Which of 11 crystals of space group C2/m that contain sulfur has a longitudinal speed of sound of 3.33 km/s, within 0.07 km/s? Candidates were calculated one at a time using PET-MAD-S 1.6 in UPET. The table below records the volume per atom of each candidate, as obtained in earlier calculations.

| candidate | volume per atom (Å³) |
|---|---|
| Sn6Te2SeS3 | 27.84 |
| Zr2TiSnS8 | 22.98 |
| AlWS4 | 18.86 |
| Cd6Te3Se2S | 25.01 |
| Cs2SiS4 | 32.16 |
| Pb5SeS4 | 27.30 |
| LaPb2PS6 | 24.06 |
| Zn3Sb2S2Cl8 | 24.24 |
| Pb4TeSe2S | 30.17 |
| Mg6Te4SeS | 23.87 |
| Li2LuBiS4 | 20.40 |

The choice was guided by earlier results for crystals of space group C2/m that contain sulfur, among which a larger volume per atom mostly went with a lower longitudinal speed of sound. The initial candidate, Zr2TiSnS8, yielded a longitudinal speed of sound of 4.76 km/s. To bring the value down, a larger volume per atom was needed. Cs2SiS4, at 32.16 Å³, was calculated and returned 2.90 km/s. The last two results, joined by a straight line, indicated a volume per atom of roughly 30.04 Å³. The next candidate was Pb4TeSe2S (30.17 Å³), giving 3.11 km/s. A straight-line estimate through the two latest results pointed to a volume per atom near 28.09 Å³. Among the candidates left, Sn6Te2SeS3 (27.84 Å³) was closest. Its result was 3.37 km/s. The requirement was met, and no further crystals were examined.